I looked for the biaxial strain in the (001) plane that brings the strain normal to the plane of GeSn (zinc blende) to 1.27 %, within 0.10 %, using r2SCAN in GPAW and trying one setting after another. The settings open to us are -1.6, -0.8, +0.8 and +1.6 %, and no other values can be run.

To begin with I tried +0.8 %, which gave -0.68 %.

The value so far was too low, and since a crystal that is stretched in a plane usually gets thinner across it, the next setting had to lie on the side that corrects this. I chose -1.6 %, which gave 1.33 %. Since this lies within the tolerance, the search was complete after two runs.